**Searching crystals that contain selenium for a target density of states near the Fermi level**

Using LDA in FLEUR, we calculate the density of states near the Fermi level of 11 crystals that contain selenium one at a time until one lies within 0.02 states/eV per atom of 0.39 states/eV per atom. The geometries used here come from earlier relaxations with PBEsol. For guidance we use the mean atomic mass, which is known for all candidates:

```
candidate     structure  mean atomic mass (u)
As3Se2S           P-3m1                  69.1
GaIn2Se3          P-3m1                  89.4
Ba2Zr2Te3Se3       Amm2                 107.7
TaBiSe4            Cmmm                 117.6
MnHgSeS             R3m                  91.6
ZrHfSe4            R-3m                  97.6
NaTiSe2            R-3m                  57.2
TiNbSe4            R-3m                  76.1
GeSb2Te2Se2        R-3m                 104.2
Cd4Te3Se         P4/mmm                 113.9
VSe2             rutile                  69.6
```

The search is guided by earlier results for crystals that contain selenium: where the mean atomic mass is higher, the density of states near the Fermi level is mostly lower.

For TiNbSe4, the first candidate, the calculation gives 0.77 states/eV per atom. This is too high, so the next candidate has a higher mean atomic mass: Cd4Te3Se, with 113.9 u. It gives 0.39 states/eV per atom. The search ends with this crystal, which meets the target after two runs.